Sought here is the biaxial strain in the (0001) plane that gives Sn3Te2Se (P-3m1) a volume per atom of 29.004 Å³ within 0.030 Å³. The values come from PBEsol in VASP. Runs are possible only at -2.25, -1.5, -0.75 and 0 %.

First run: 0 %, giving 29.414 Å³. So far the result is too high. Because stretching a crystal usually gives it more volume, the search turns to -1.5 %. The run there gives 28.992 Å³. After two runs, -1.5 % gives 28.992 Å³, which meets the target of 29.004 Å³.